Finding the pressure at which Ca3Ga (Fm-3m) reaches a chosen mean nearest-neighbour distance

For Ca3Ga (Fm-3m), we look for the pressure that brings the mean nearest-neighbour distance to 3.330 Å, allowing a tolerance of 0.009 Å. Each run is a calculation with r2SCAN in GPAW 26.7.0. We should keep in mind that runs can only be made at the following settings: 0, 2, 4 and 6 GPa.

The first calculation is done at 0 GPa. It gives 3.404 Å. The value so far is too high. Since pressure usually brings the atoms closer together, the next setting should lie on the side this indicates, and so we take 4 GPa, which gives 3.267 Å. The straight line through the two most recent results crosses the target close to 2.2 GPa. So we run at 2 GPa, the nearest setting, and get 3.328 Å. This is within the tolerance, and the search is complete after three runs.